Finding the strain along [1-100] under uniaxial stress that gives Ga2SeS (P-6m2) a chosen band gap

Using PBE+D3(BJ) in GPAW, we look for the strain along [1-100] under uniaxial stress that brings the band gap of Ga2SeS (P-6m2) to 1.208 eV, with a tolerance of 0.020 eV. The available settings are limited to -2, -1, 0, +1 and +2 %.

The first run, at 0 %, gives 1.044 eV.

Since the value is too low and one run shows no direction, we add a run at +1 %. It comes out at 0.952 eV.

From a straight line through the previous two runs, the estimate is about −1.8 %. The next run is at −2 %, as near to it as we can get, giving 1.212 eV.

The result is close enough to the target, so we are done after three runs.